The task: find the share of Mo replaced by W at which Au3Pt3Mo2 (P4mm) has a density of 18.188 g/cm³, within 0.090 g/cm³. We use EAM in LAMMPS for each run. The calculations can be done at 0, 25, 50, 75 and 100 %. No other settings are available.

The first try is at 25 %, and it gives 17.730 g/cm³. Too low. We do not yet know which way the setting should move. A second run at 75 % gives 18.673 g/cm³.

Draw a straight line through the last two results. It hits the target near 49 %. We run at 50 %, the closest setting we have, and get 18.203 g/cm³. This is close enough to the target of 18.188 g/cm³, and we stop after three runs.

Here are all the runs from above, in the order in which they were done.

```json
[
  {"share replaced (%)": 25, "density (g/cm³)": 17.730},
  {"share replaced (%)": 75, "density (g/cm³)": 18.673},
  {"share replaced (%)": 50, "density (g/cm³)": 18.203}
]
```